We look for a shear modulus of 43.82 GPa, within 0.60 GPa, among 13 crystals that contain tungsten. Each candidate is calculated in turn with PBE+D3(BJ) in VASP. From previous calculations, the mean nearest-neighbour distances of the candidates are:

| candidate | mean nearest-neighbour distance (Å) |
|---|---|
| WMoO4 (P-6m2) | 2.04 |
| WS2 (P6_3/mmc) | 2.41 |
| WPBr (R3m) | 2.50 |
| W2Mo2SeS7 (Pm) | 2.41 |
| TaNbW2Se8 (P-6m2) | 2.56 |
| ZrWS4 (P-6m2) | 2.49 |
| WTeSe (P-6m2) | 2.63 |
| WMoS2O2 (P-6m2) | 2.23 |
| W3MoTe2Se6 (Pmm2) | 2.57 |
| WMoSe2S2 (P3m1) | 2.45 |
| WMoSe4 (P-6m2) | 2.53 |
| W2Mo2TeS7 (P3m1) | 2.43 |
| WMoTe4 (P-6m2) | 2.72 |

For crystals that contain tungsten, earlier results suggest that mean nearest-neighbour distance and shear modulus move in opposite directions: a larger mean nearest-neighbour distance usually means a lower shear modulus. This is how the candidates are chosen. Candidate 1 is WMoO4. The calculation gives 58.75 GPa. Too high, so a larger mean nearest-neighbour distance is wanted next. WS2, with 2.41 Å, gives 49.59 GPa. A linear estimate through the last two points gives a mean nearest-neighbour distance of about 2.64 Å. The remaining crystal closest to that is WTeSe, at 2.63 Å. It comes out at 44.39 GPa. That matches the target 43.82 GPa within the tolerance, and the search ends after three runs.